# Tuning the lattice parameter b of ZnSe (wurtzite) by varying the share of Zn replaced by Mg

The question is at which share of Zn replaced by Mg the lattice parameter b of ZnSe (wurtzite) reaches 7.25 Å, within 0.02 Å. I answered it with PBEsol calculations in ABINIT. Calculations can only be done at 0, 25, 50, 75 and 100 %.

A first calculation at 0 % returns 6.89 Å. The opening run was at the limit of the settings and gave too low a value. All other settings are therefore on the same side, and 50 % came next. It returned 7.11 Å. Drawing a straight line through the last two results gives roughly 82 %. The next run is at 75 %, the nearest available setting, and gives 7.21 Å. The change was in the right direction but fell short, so I continued to 100 %, which gives 7.31 Å. Settings 75 % and 100 % are neighbours, and their results enclose 7.25 Å. Neither is close enough. The nearest result is 7.21 Å, from 75 %. Drawing a straight line between the two, the target would be reached near 85 %.